## Screening crystals that contain nitrogen for a target mean nearest-neighbour distance

The task is to find, among 10 crystals that contain nitrogen, a crystal whose mean nearest-neighbour distance is 2.034 Å within 0.020 Å. Each candidate is computed in turn with LDA in CP2K 2026.2. The table gives the known mean atomic mass of the candidates.

```
candidate,mean atomic mass (u)
Y2ScGaN4 (C2/m),43.56
Al5GaPN5 (P3m1),25.47
SiGe5N8 (Pm),35.95
Si2N2O (Cmc2_1),20.04
Si3GeSn2N8 (Cc),36.17
YScIn2N4 (Cm),52.44
Bi4INO4 (C2/m),104.08
Al5AsP3N (R3m),31.68
BN (NiAs type),12.41
Al2Ga2AsN3 (Pm),38.79
```

Among crystals that contain nitrogen, earlier results show that the mean nearest-neighbour distance is mostly larger where the mean atomic mass is higher. This rule guides the search.

We begin with Al5AsP3N and obtain 2.214 Å.

To bring the value down, BN is calculated (mean atomic mass 12.41 u, lower): 1.740 Å.

By a straight line through the two latest results, the target lies near a mean atomic mass of 24.36 u. Trying Al5GaPN5 (25.47 u) gives 1.924 Å.

Taken together, the results so far and the rule that guided the search place the wanted crystal at a mean atomic mass between 25.47 u and 31.68 u. None of the untried candidates falls in that interval, so the search ends here without a match. The closest result was that of Al5GaPN5, at 1.924 Å.